MACE-MPA-0 calculations in MACE locate the biaxial strain in the (0001) plane that gives TaNb2WC2 (P3m1) a density of 11.999 g/cm³, within 0.020 g/cm³. We can run calculations only at -3, -2, -1 and 0 %.

A first calculation at 0 % returns 11.698 g/cm³. The current result is too low, and stretching a crystal usually lowers its density. The search therefore tries -1 % next and obtains 11.849 g/cm³. The linear estimate from the last two runs puts the target near -2.0 %. We run the closest setting, -2 %, and get 12.000 g/cm³. The target is met at -2 %, where the value is 12.000 g/cm³. The search uses three runs.